Target Young's modulus among crystals of space group Cm that contain phosphorus

The aim is to find, among 12 crystals of space group Cm that contain phosphorus, a crystal whose Young's modulus is 125.51 GPa within 3.00 GPa. Each candidate is calculated in turn with PBEsol in the unnamed plane-wave code. The table below gives the mean nearest-neighbour distance of each candidate. All values come from earlier calculations.

| candidate | mean nearest-neighbour distance (Å) |
|---|---|
| Na4Mg4SbP3 | 2.674 |
| Al3Ga2InAs5P | 2.437 |
| In7AsP6 | 2.550 |
| Ga5BP6 | 2.189 |
| AlGaInAsP2 | 2.409 |
| Al2GaInSb2AsP | 2.490 |
| Al5BP6 | 2.199 |
| Ga5AsP4 | 2.360 |
| CuAgSi4P6 | 2.245 |
| Al3InSb2AsP | 2.493 |
| In5BP6 | 2.297 |
| Zn3In3AsP2Te3 | 2.471 |

Among crystals of space group Cm that contain phosphorus, a larger mean nearest-neighbour distance mostly goes with a lower Young's modulus. This is known from earlier results. We use it to choose the next candidate. Candidate 1 is Ga5BP6. Its Young's modulus is 150.91 GPa. This result is too high, so the next candidate should have a larger mean nearest-neighbour distance. It is In5BP6, with a mean nearest-neighbour distance of 2.297 Å, and gives 98.60 GPa. A straight line through the last two results puts the target at a mean nearest-neighbour distance of about 2.241 Å. Of the remaining candidates, CuAgSi4P6 comes nearest, with 2.245 Å. It gives 124.31 GPa. At 124.31 GPa, CuAgSi4P6 meets the target of 125.51 GPa, after three runs.